The question addressed is which of 13 crystals that contain sulfur reaches an effective hole mass of 0.20 mₑ, within 0.03 mₑ. The effective hole mass is obtained candidate by candidate from revPBE calculations in SIESTA 5.4.2. Structural relaxation was carried out beforehand with a different method, PBEsol.

For each candidate, the band gap is available from earlier calculations. The values are as follows.

| candidate | structure | band gap (eV) |
|---|---|---|
| B2CS | R3m | 0.96 |
| Zn2Be2Te2SeS | P3m1 | 1.37 |
| Pt4Se3S5 | Cm | 0.96 |
| ZrHf3S8 | Pmm2 | 0.72 |
| Zn2Pb2Te2SeS | P3m1 | 0.74 |
| NaY3TeSeS3 | P-6 | 1.53 |
| KY3TeSeS3 | P-6 | 1.21 |
| La8Se3S3N4 | Pm | 1.05 |
| CdPbS2O6 | Pm | 2.69 |
| Mg4CdS5 | R3m | 2.65 |
| Zn2Cd2Te2SeS | P3m1 | 0.97 |
| Y3AgTeSeS3 | P-6 | 1.66 |
| Pb4TeSe2S | P4mm | 0.44 |

Since earlier results for crystals that contain sulfur show a larger effective hole mass mostly where the band gap is larger, the candidates are chosen with this in view.

1. The first calculation, for Zn2Be2Te2SeS, gives 0.31 mₑ.
2. As the result exceeds the target, the next candidate should have a smaller band gap. KY3TeSeS3, at 1.21 eV, is chosen and yields 0.77 mₑ.
3. The value obtained for KY3TeSeS3 runs counter to the rule of thumb and lies further from the target. Other influences besides the band gap are thus at work, and the search goes on. Since the result is too high, the search moves to a smaller band gap. The candidate ZrHf3S8, whose band gap is 0.72 eV, gives 0.37 mₑ.
4. Drawing a straight line through the two most recent results, one expects the target at a band gap of roughly 0.51 eV. Among those left, Pb4TeSe2S (0.44 eV) is nearest, and its result is 0.21 mₑ.

It is thus the crystal that was sought, and the search ends here.